# Finding a crystal with a given Fermi velocity among crystals that contain mercury

Calculations with PBE in GPAW were used to find, among 9 crystals that contain mercury, one whose Fermi velocity is 3.3 ×10⁵ m/s, within 0.3 ×10⁵ m/s. One candidate was calculated at a time. Earlier calculations have already provided the mean nearest-neighbour distance of every candidate. These values are listed here:

| candidate | structure | mean nearest-neighbour distance (Å) |
|---|---|---|
| NaAuHg | P-6m2 | 2.9907 |
| CdFe2Hg | Heusler | 2.7846 |
| Ni2HgSi | P4/mmm | 2.5027 |
| HgSiSb2 | R3m | 2.6659 |
| HgO | rock salt | 2.4644 |
| HgSnTeS | P4/mmm | 2.9322 |
| HgPt | P4/mmm | 2.9105 |
| Hg3W | I4/mmm | 2.9291 |
| NaLiHg | P-6m2 | 3.0271 |

Among crystals that contain mercury, earlier results indicate that the Fermi velocity is mostly higher where the mean nearest-neighbour distance is larger. This served as a guide in the search.

The first candidate taken was Ni2HgSi, and its Fermi velocity came out as 6.1 ×10⁵ m/s. Too high a result was obtained, and the next candidate, HgO, was picked for its smaller mean nearest-neighbour distance of 2.4644 Å. Its result is 3.1 ×10⁵ m/s. The target of 3.3 ×10⁵ m/s is met within the tolerance, so this crystal is the one that was sought.